We search for the biaxial strain in the (010) plane that brings the mean nearest-neighbour distance of Ti2W3 (Fmmm) to 2.709 Å, with a tolerance of 0.003 Å. Each run uses r2SCAN in VASP. The choice of settings is limited to -2.25, -1.5, -0.75 and 0 %.

At -2.25 %, the first calculation yields 2.667 Å. The value so far is too low. Since stretching a crystal usually moves its atoms apart, the next run uses -0.75 %. It gives 2.711 Å. The value is close enough to the target, so the search ends after two runs. The exact value 2.709 Å would lie at about -0.818 %, interpolating between the runs.